The aim of this search is an elastic constant C33 of 99.0 GPa within 20.0 GPa among 12 crystals of three elements. The elastic constant C33 of each candidate was calculated individually with PET-OMAD-S in UPET. Each candidate's volume per atom was already available from earlier calculations. I list them here.

\begin{tabular}{lrr}
\hline
candidate & structure & volume per atom (Å³) \\
\hline
AlGa2As3 & P3m1 & 22.789 \\
ZrV2N3 & P-3m1 & 9.537 \\
CrMoO6 & P4/mmm & 12.611 \\
TiRu5W4 & P4/mmm & 14.443 \\
ZnAl2Se4 & I-4 & 23.530 \\
TaNb5As6 & P-6m2 & 17.111 \\
ZrTa4C5 & R-3m & 11.238 \\
KAgO & I4/mmm & 21.602 \\
TaMoSi & P-62m & 15.024 \\
NaBSe2 & P3m1 & 20.643 \\
CdSiAs2 & I-42d & 23.740 \\
ZrTiC2 & P4/mmm & 11.410 \\
\hline
\end{tabular}

Among crystals of three elements, a larger volume per atom has mostly gone with a lower elastic constant C33 in earlier results, and I chose candidates accordingly.

The first candidate is KAgO, whose elastic constant C33 comes out as 54.9 GPa. The value is below the target. Moving to a smaller volume per atom, I calculated NaBSe2, whose volume per atom is 20.643 Å³, and found 112.9 GPa. That is within the tolerance of the target, and I stopped the search at this crystal.